We screened 9 crystals that contain antimony for a Debye temperature of 203 K, within 6 K, by calculating one candidate at a time with PET-MAD-S 1.6 in UPET. For each candidate, the mean nearest-neighbour distance had been obtained in earlier calculations. These values are shown below.

```
candidate,structure,mean nearest-neighbour distance (Å)
GaIn5SbP5,P3m1,2.5293
Al5InSb5As,Pm,2.6151
Na2Mg2SbAs,Pmma,2.8430
In5SbP4,Imm2,2.5815
In2SbAs,R3m,2.6900
InCu2Sb,P-6m2,2.5958
Al4SbAsP2,R3m,2.4289
CaCd2Sb2,P-3m1,2.9463
Al5InSbAs3P2,P1,2.4481
```

For crystals that contain antimony, earlier results indicated that the Debye temperature was mostly lower when the mean nearest-neighbour distance was larger. The choice of candidates followed this trend. We began with Al5InSbAs3P2, which gave 355 K. This result was too high, so a crystal with a larger mean nearest-neighbour distance was taken next: Na2Mg2SbAs, with 2.8430 Å, gave 226 K. A linear estimate from the last two results indicated a mean nearest-neighbour distance of about 2.9134 Å. The nearest remaining candidate, CaCd2Sb2 (2.9463 Å), yielded 206 K. The result met the target of 203 K within the tolerance, and this crystal was taken as the one sought.